For Zn2Cd2SeS3 (P3m1), the strain along [1-100] under uniaxial stress is sought at which the band gap equals 0.64 eV to within 0.01 eV. The band gap is calculated with PBEsol using GPAW 26.7.0. The accessible settings are limited to 0, +1.2, +2.4 and +3.6 %, and the answer is therefore confined to these values.

The initial run at +3.6 % returned 0.58 eV.

Since the first run already sat at the end of the range and fell short of the target, the only settings left to test are on the opposite side. Setting +2.4 % was taken next and gave 0.61 eV.

The last two results, joined by a straight line, indicate roughly +1.2 %. At +1.2 %, the closest setting, the result was 0.64 eV.

The result agrees with the target of 0.64 eV within the tolerance, so no further runs are needed. The search took three runs.